Our target is a mean nearest-neighbour distance of 2.8645 Å for MgAgAuSn (F-43m), with a tolerance of 0.0020 Å. The setting we vary is the pressure, and each run uses PBEsol in ABINIT. Only the settings 0, 1.5, 3 and 4.5 GPa can be used for runs.

The search begins with a run at 3 GPa, which gives 2.8792 Å.

The current value is too high. Since pressure usually brings the atoms closer together, the next setting has to lie on the side that corrects this, which is 4.5 GPa. It gives 2.8653 Å.

That is close enough to 2.8645 Å to fall within the tolerance, and the search stops after two runs.